We are given 11 crystals with the Heusler structure. We look for one whose volume per atom equals 11.517 Å³ to within 0.500 Å³. Each candidate is calculated separately with r2SCAN+rVV10 in VASP.

We already have the mean atomic mass for each crystal. It is shown in the table.

| candidate | mean atomic mass (u) |
|---|---|
| Lu2MgAl | 100.3 |
| NiAg2Sn | 98.3 |
| Lu2MgIn | 122.3 |
| TiNbRu2 | 85.7 |
| CrCo2Ge | 60.6 |
| Lu2MgGa | 111.0 |
| MnCo2Ge | 61.4 |
| TiNbMo2 | 83.2 |
| LiGa2Pt | 85.4 |
| Li2AgAu | 79.7 |
| Lu2MgTa | 138.8 |

Among crystals with the Heusler structure, a higher mean atomic mass mostly goes with a larger volume per atom. This is known from earlier results. It helps us choose the next candidate.

Step 1: calculate TiNbRu2. The result is 15.134 Å³. The result exceeds the target. The next candidate should have a lower mean atomic mass. We take MnCo2Ge, whose mean atomic mass is 61.4 u, and obtain 11.422 Å³. That is close enough to 11.517 Å³. This crystal is our answer.